## Screening crystals of three elements for a chosen formation energy

To find the crystal among 11 crystals of three elements whose formation energy is −2.438 eV/atom, within 0.090 eV/atom, the candidates were calculated one by one with SevenNet 0.13.0 at the SevenNet-0+D3(BJ) level.

The table below gives the mean nearest-neighbour distance for each candidate, taken from earlier calculations.

```
candidate         mean nearest-neighbour distance (Å)
SbAsO4 (P2_1/m)                                  1.77
KNbO3 (R3m)                                      2.09
BaGa2O4 (P6_322)                                 1.99
Ga8Se7S (P3m1)                                   2.45
TiSiO4 (P-6m2)                                   1.67
CdAl2O4 (spinel)                                 1.97
GaAlSb2 (P3m1)                                   2.66
Bi3SbSe6 (R3m)                                   2.88
Na2Nb4O11 (C2/m)                                 1.92
HfPtSe4 (P2/m)                                   2.56
Al2AsP (R3m)                                     2.38
```

Since earlier results for crystals of three elements show that a larger mean nearest-neighbour distance generally comes with a higher formation energy, this was used as a guide in the search.

The search begins with BaGa2O4, for which the calculation gives −2.287 eV/atom. The value is above the target, so the search moves to a candidate with a smaller mean nearest-neighbour distance. This is Na2Nb4O11, whose mean nearest-neighbour distance is 1.92 Å, and it gives −2.481 eV/atom. This value is sufficiently close to the target, so this crystal is the one the search was aiming for.